Which biaxial strain in the (001) plane brings the maximum zone-centre phonon frequency without LO shift of InBSb2 (P-4m2) to 483.39 cm⁻¹, within 2.00 cm⁻¹? Calculations with PBE, carried out in CP2K 2026.2, settle this. Runs are possible at -2, -1, 0, +1 and +2 % and at no other setting.

The search starts at 0 %, where the value is 473.68 cm⁻¹. The result lies below the target. A single run cannot reveal the trend, so the next run is at +2 %. The value there is 460.48 cm⁻¹.

That step took the result in the wrong direction. At -1 %, on the opposite side, the value is 483.56 cm⁻¹. With this result the target is met within the tolerance. In total the search took three runs.